Which of 10 crystals of space group I4/mmm has a volume per atom of 18.1 Å³, within 3.0 Å³? The volume per atom was calculated for one candidate at a time with BLYP+D3(BJ) in VASP 6.6.1. The mean atomic mass is available for all candidates and is tabulated here.

```
candidate  mean atomic mass (u)
Cs                       132.91
Sn                       118.71
BaNi2P2                   63.33
In                       114.82
WSi2                      80.00
Ge                        72.63
Rb                        85.47
TlF                      111.69
SiO2                      20.03
HfH3                      45.38
```

Within crystals of space group I4/mmm, the mean atomic mass and the volume per atom have mostly risen together in earlier results, those with a higher mean atomic mass having a larger volume per atom. The next candidate is chosen accordingly.

1. For Sn, the first candidate, the calculated volume per atom is 27.5 Å³.
2. The next candidate is In, selected for its lower mean atomic mass of 114.82 u, since the previous value was too high. Its result is 27.0 Å³.
3. To lower the result, a candidate with a lower mean atomic mass is needed. TlF, at 111.69 u, gives 27.3 Å³.
4. Against the rule of thumb, TlF takes the result further from the target. This indicates that the mean atomic mass does not account for everything, and the search is continued. As the result exceeds the target, the search moves to a lower mean atomic mass. The next candidate, Rb (85.47 u), yields 79.9 Å³.
5. The result for Rb does not follow the expected trend and moves away from the target. The mean atomic mass is therefore only a partial guide, and further candidates are considered. As the result exceeds the target, the search moves to a lower mean atomic mass. The next candidate, SiO2 (20.03 u), yields 17.8 Å³.

Since the value is within the tolerance, this crystal is identified as the one sought, and no further candidates need to be examined.